## Finding the biaxial strain in the (001) plane that gives AlGa2N3 (I-4m2) a chosen volume per atom

Using PET-MAD-S 1.6 in UPET 0.3.1, we look for the biaxial strain in the (001) plane that brings the volume per atom of AlGa2N3 (I-4m2) to 11.025 Å³, within 0.010 Å³. The runs can only be made at the following settings: -1, -0.5, 0, +0.5 and +1 %.

A first calculation at 0 % yields 11.058 Å³. To correct a value that is too high, we use the fact that stretching a crystal usually gives it more volume. This leads to -1 %, and the run gives 10.950 Å³. From the last two runs, a linear estimate gives about -0.31 %. The run at -0.5 %, the nearest setting available, yields 11.005 Å³. No available setting meets the tolerance. The neighbouring settings -0.5 % and 0 % give results on either side of 11.025 Å³, and of these -0.5 % comes closest with 11.005 Å³. Interpolating linearly between them, the target would be reached at about -0.31 %.